Search over pressure for a target lattice parameter b of InB7N8 (Amm2)

The aim is to find the pressure at which InB7N8 (Amm2) has a lattice parameter b of 12.5092 Å, within 0.0500 Å. Each run is a rev-vdW-DF2 calculation in VASP. Runs are possible at 0, 1, 2 and 4 GPa only.

The first run, at 0 GPa, gives 12.8168 Å.

The current value is too high. Since pressure usually shortens the lattice parameters, the next run uses 1 GPa, which gives 12.5117 Å. This matches the target within tolerance. Two runs in total.